Here the goal is a minimum direct gap of 1.32 eV, to within 0.10 eV, among 15 crystals that contain sulfur. I did the calculations one by one with TASK in VASP. I took the crystal structures from an earlier relaxation with PBEsol and did not relax them again. The table below gives the known mean atomic mass of each candidate.

| candidate | structure | mean atomic mass (u) |
|---|---|---|
| Hf2SN2 | Immm | 83 |
| AgGaS2 | I-42d | 60 |
| KNbS3 | Amm2 | 46 |
| Cd5Te2Se2S | R3m | 101 |
| KHS | Pmc2_1 | 24 |
| GaCuS2 | I-42d | 49 |
| ZnHgSeS | P3m1 | 94 |
| LiNbS3 | Amm2 | 39 |
| CsNbS3 | Amm2 | 64 |
| NaGaS2 | I-42d | 39 |
| LiAgS | half-Heusler | 49 |
| Sn2PbS3 | P-3m1 | 90 |
| GaAuS2 | I-42d | 83 |
| RbNbS3 | Amm2 | 55 |
| Zn5Te2Se2S | R3m | 77 |

I chose the next candidate using a trend from earlier results: for crystals that contain sulfur, a higher mean atomic mass mostly means a smaller minimum direct gap.

1. The first run, on RbNbS3, gives 1.56 eV.
2. Since the value is too high, the next choice is AgGaS2, whose mean atomic mass is higher at 60 u. The result is 2.30 eV.
3. That result for AgGaS2 goes against the trend, so the mean atomic mass alone doesn't decide it. I continued from this point. With the value too high, the next candidate is Zn5Te2Se2S, with a higher mean atomic mass (77 u). It yields 1.84 eV.
4. A straight line through the last two results puts the target at a mean atomic mass of about 96 u. Of the candidates left, ZnHgSeS comes nearest with 94 u, and it gives 1.33 eV.

That matches 1.32 eV, so this is the crystal I was after, found in four runs.